Using PET-OMAD-S in UPET 0.3.1, we look for the biaxial strain in the (001) plane at which Mg3Zn2O5 (C2/m) reaches a density of 4.90 g/cm³, allowing 0.01 g/cm³ either way. Only a fixed set of settings is available for runs, namely -1.6, -0.8, 0, +0.8 and +1.6 %.

The first result, at 0 %, is 4.95 g/cm³. The value so far is too high. Since stretching a crystal usually lowers its density, the next setting to try is +1.6 %, and it gives 4.85 g/cm³.

Drawing a straight line through the last two results puts the target near +0.80 %. We run the closest setting, +0.8 %, and get 4.90 g/cm³. This is close enough to the target of 4.90 g/cm³, which ends the search after three runs.